We now ask at which biaxial strain in the (001) plane the mean nearest-neighbour distance of YGaH2O4 (Pm) reaches 1.429 Å, to within 0.001 Å, and we answer this with calculations using PBE in VASP. The only settings at which we can run the calculation are -3, -2, -1 and 0 %.

Starting at −1 %, we obtain 1.433 Å.

We know that stretching a crystal usually moves its atoms apart. With the current value too high, this points us toward −2 %, and the run there gives 1.429 Å.

This meets the target of 1.429 Å within the tolerance, which brings the search to an end.